Among 8 crystals of three elements, which one has a band gap of 1.97 eV, to within 0.08 eV? Each candidate is calculated in turn with revPBE, using ABINIT 10.8.3. Structural relaxation was done beforehand, with PBE. The following table gives the known mean atomic mass for each candidate.

```
candidate	mean atomic mass (u)
BaSnO3 (cubic perovskite)	60.81
ZrTaSi2 (Pmmm)	82.09
BaPt2Te3 (P4_12_12)	151.72
Ti2GeO6 (C222)	29.37
Zr2HfN3 (P-3m1)	67.16
Ge2SnPb (R3m)	117.79
Ca3SnO (Pm-3m)	50.99
MgZn3O4 (Pmm2)	35.56
```

In earlier results for crystals of three elements, crystals with a higher mean atomic mass have usually had a smaller band gap. The search makes use of this trend.

1. Our first candidate, Ge2SnPb, gives 0.00 eV.
2. The result is below the target, so we move to a crystal with a lower mean atomic mass. We choose Ca3SnO (50.99 u), which gives 0.00 eV.
3. The value lies below the target, and the next choice is therefore Ti2GeO6, with a lower mean atomic mass of 29.37 u. Its result is 3.73 eV.
4. From a straight line through the two most recent results, we need a mean atomic mass of about 39.57 u. MgZn3O4, with 35.56 u, is the closest of the remaining candidates and gives 1.38 eV.

After four runs, the search stops without a match. Judging by the results so far and the rule that guided the search, the crystal we want should have a mean atomic mass between 29.37 u and 35.56 u, but none of the untried candidates falls in that range. The closest result was that of MgZn3O4, at 1.38 eV.